This search runs through 10 crystals that contain silver, one calculation at a time, until one has a formation energy of -0.24 eV/atom, within 0.04 eV/atom. All calculations use PBE in VASP 6.6.1.

We already know the mean atomic mass of all candidates. The table lists it.

\begin{tabular}{lr}
\hline
candidate & mean atomic mass (u) \\
\hline
Li2MgZnAg4 (R-3m) & 67 \\
Ag3Pt (P2/m) & 130 \\
LiAgCl3 (R3c) & 44 \\
Sc2Nb2AgAu (P1) & 97 \\
TaNbAg2O6 (C2) & 59 \\
AgPbN (P6\_3mc) & 110 \\
LiGaAg2 (Heusler) & 73 \\
NaAgH2O2 (Pm) & 27 \\
NaAgBrCl (R3m) & 62 \\
Al3CuAg3Pt (P4mm) & 83 \\
\hline
\end{tabular}

In earlier results for crystals that contain silver, the mean atomic mass and the formation energy have mostly risen together, so that a higher mean atomic mass meant a higher formation energy. The search follows this trend. For Sc2Nb2AgAu, tried first, the formation energy is -0.11 eV/atom. Too high, so we move to a lower mean atomic mass. The choice is Al3CuAg3Pt, whose mean atomic mass is 83 u, and its result is -0.18 eV/atom. Following a straight line through the latest pair of results gives a mean atomic mass of about 71 u. At 73 u, LiGaAg2 is the closest candidate left, and it gives -0.23 eV/atom. The value now falls within the accepted range around the target, so this is the crystal the search was after.